Finding the pressure that gives LaScO3 (I4/mcm) a chosen lattice parameter a

We want the pressure that brings the lattice parameter a of LaScO3 (I4/mcm) to 5.59 Å, to within 0.01 Å. Calculations with PBEsol in Quantum ESPRESSO are used to find it. In this workflow the setting can take the values 0, 2.5, 5, 7.5 and 10 GPa and nothing in between.

A first run at 7.5 GPa yields 5.56 Å. The current value is too low. Since pressure usually shortens the lattice parameters, the next setting has to lie on the side that corrects this, which is 5 GPa. It gives 5.59 Å. That is close enough to 5.59 Å to fall within the tolerance, and the search stops after two runs.